## Search among crystals that contain rhodium for a specified Fermi velocity

Target: a Fermi velocity of 8.00 ×10⁵ m/s, within 0.20 ×10⁵ m/s, among 13 crystals that contain rhodium. Each candidate is calculated in turn with PBE in Elk. Prior to the calculations, each structure was relaxed with PBEsol.

Known values of mean atomic mass for all candidates are given in the following table.

\begin{tabular}{lrr}
\hline
candidate & structure & mean atomic mass (u) \\
\hline
CuRh & WC type & 83.23 \\
FeRh & CsCl type & 79.38 \\
TaCo2Rh & P4/mmm & 100.43 \\
LiAl2Rh & Heusler & 40.95 \\
TiRh & CsCl type & 75.39 \\
Hf2VRh & P4/mmm & 127.71 \\
AgRh3 & P4/mmm & 104.15 \\
AlRh & CsCl type & 64.95 \\
Rh2P & antifluorite & 78.93 \\
Li2InRh & F-43m & 57.90 \\
VRh3 & Cu3Au type & 89.92 \\
NiRhRu2 & P3m1 & 90.94 \\
CdRh2Sn & Heusler & 109.23 \\
\hline
\end{tabular}

Guided by earlier results for crystals that contain rhodium, where a higher mean atomic mass mostly came with a lower Fermi velocity, the search picks candidates accordingly. First up is AgRh3, at 4.00 ×10⁵ m/s. Too low. Moving to a lower mean atomic mass, the next candidate is Li2InRh (57.90 u), which gives 7.62 ×10⁵ m/s. Since the result falls short, LiAl2Rh is chosen for its lower mean atomic mass of 40.95 u. Result: 8.14 ×10⁵ m/s. That matches the target of 8.00 ×10⁵ m/s, and the search ends after three runs.